AlBAsN (R3m): adjusting pressure to reach a set mean nearest-neighbour distance

The mean nearest-neighbour distance of AlBAsN (R3m) should come to 1.785 Å, within 0.001 Å. The pressure that achieves this is sought with PBEsol in VASP. At 0, 2, 4 and 6 GPa a run is possible, and at no other setting.

The first run, at 0 GPa, gives 1.791 Å.

Current value: too high. It is known that pressure usually brings the atoms closer together. Accordingly, 2 GPa comes next and gives 1.785 Å. That meets the target: 2 GPa, with 1.785 Å, after two runs.